## Finding the share of Nb replaced by Ti that gives LiNb (CsCl type) the wanted density of states near the Fermi level

I want to find the share of Nb replaced by Ti at which LiNb (CsCl type) has a density of states near the Fermi level of 1.23 states/eV per atom, to within 0.03 states/eV per atom. The runs use PBE in FLEUR. Before these calculations, all structures were relaxed with PBEsol. The setup allows runs at 0, 25, 50, 75 and 100 %, with no settings in between or beyond these.

The run at 50 % comes out at 0.76 states/eV per atom. The value is too low, but one point does not show the direction. I try 0 % next, which gives 0.64 states/eV per atom. The last step went the wrong way, so the next run is at 75 %, on the other side. It gives 0.96 states/eV per atom. Still short of the target in the same direction. The run at 100 % gives 1.22 states/eV per atom. This meets the target of 1.23 states/eV per atom within the tolerance, which ends the search.